# Finding the share of Pb replaced by Mg that gives PbS (rock salt) a chosen volume per atom

At which share of Pb replaced by Mg does the volume per atom of PbS (rock salt) come to 20.20 Å³, within 0.40 Å³? Calculations with PET-OMAD-S in UPET give the answer. Results can be looked up for the settings 0, 25, 50, 75 and 100 %, but not for any intermediate setting.

At 25 %, the first run gives 24.09 Å³. Too high. Since one point says nothing about the direction, we make a second run at 0 %, which gives 25.74 Å³. The last two runs, joined by a straight line, point to about 84 %. The nearest available setting is 75 %. It gives 19.96 Å³. With this result the target of 20.20 Å³ is met, and the search ends.